Search for the share of Hg replaced by Cd at which ZnHgS2 (Cm) reaches a set volume per atom

The question is at which share of Hg replaced by Cd the volume per atom of ZnHgS2 (Cm) reaches 22.48 Å³, within 0.01 Å³. I answer it with r2SCAN calculations in VASP 6.6.1. The set of settings I can compute is fixed to 0, 33.3, 66.7 and 100 %, and no other setting can be checked.

Run 1 is at 0 %. It gives 22.57 Å³.

Because the starting setting was already at the edge of the range and its result was too high, the search can only move in one direction. I take 33.3 % and obtain 22.48 Å³. This is within the tolerance, so I stop here.